Search over share of Te replaced by Se for a chosen volume per atom of CdTe (zinc blende)

Using LDA in SIESTA, I searched for the share of Te replaced by Se at which CdTe (zinc blende) has a volume per atom of 30.3 Å³, to within 0.3 Å³. The available runs cover 0, 25, 50, 75 and 100 % and nothing in between.

Starting at 75 %, I obtain 28.2 Å³. The result lies below the target. I do not yet know which way to go, so I try 25 %, which gives 31.1 Å³.

From a straight line through the last two runs I expect the target near 39 %, so I go to 50 %, the closest available. The result is 29.6 Å³. This search has no successful setting. Between the neighbouring settings 25 % and 50 % the result passes the target of 30.3 Å³, but neither run lands within the tolerance. I record 50 %, at 29.6 Å³, as the closest. A straight line between the two results crosses the target at about 38 %.